I searched 10 crystals that contain aluminium for a minimum direct gap of 2.460 eV within 0.100 eV. The minimum direct gap of each candidate was computed individually with LDA in SIESTA. The mean atomic mass of each candidate is already known and is listed below.

```
candidate  structure  mean atomic mass (u)
AlGaIn4N6         Cm                 53.34
AlGaSbP         Pmm2                 62.36
ScAl2N3         Immm                 23.49
Al2CdS4       spinel                 42.09
Al3SbAsP        P3m1                 51.43
AlP         wurtzite                 28.98
ScAl2GaN4         Cm                 28.08
GaAlN2          R-3m                 31.18
NaAlO2          R-3m                 20.49
Al2InP3         P3m1                 43.62
```

The choice was guided by earlier results for crystals that contain aluminium, in which a higher mean atomic mass mostly came with a smaller minimum direct gap. A first calculation for Al3SbAsP gave 0.721 eV. This is too low, so I turned to a crystal with a lower mean atomic mass: GaAlN2, whose mean atomic mass is 31.18 u. It gave 2.744 eV. This is too high, so I turned to a crystal with a higher mean atomic mass: Al2CdS4, whose mean atomic mass is 42.09 u. It gave 2.466 eV. Its value matches the target of 2.460 eV within the tolerance, so this is the crystal I was looking for.